We search 11 crystals that contain bismuth for a maximum zone-centre phonon frequency without LO shift of 198.72 cm⁻¹, within 20.00 cm⁻¹, running SevenNet-0 in SevenNet for one candidate at a time. The mean atomic masses of all candidates are available beforehand and listed here:

```
candidate           mean atomic mass (u)
Cr6GaBi (P-6m2)                       74
YPtBi (P4_2/mmc)                     164
BaNaTiBiO6 (F-43m)                    51
NaBiO2 (R-3m)                         66
Ca2TaBiO6 (Pmm2)                      57
KHf2BiO6 (Amm2)                       70
Co7Ag2Sn2Bi (P3m1)                    90
ScRuBi2O6 (R3)                        66
InBiOF5 (C2/m)                        54
K4AgAuBiSb (Cm)                       99
TiSn2BiO6 (Fm-3m)                     59
```

Earlier results for crystals that contain bismuth show that those with a higher mean atomic mass mostly have a lower maximum zone-centre phonon frequency without LO shift. We use this to guide the choice. Candidate one: InBiOF5. Result: 559.72 cm⁻¹. The value is above the target. A higher mean atomic mass is therefore sought, and K4AgAuBiSb (99 u) is calculated next, giving 169.59 cm⁻¹. A linear estimate based on the last two results gives a mean atomic mass of about 96 u. The closest remaining candidate, Co7Ag2Sn2Bi with 90 u, gives 205.29 cm⁻¹. The value is within the tolerance, so the search ends with this crystal after three runs.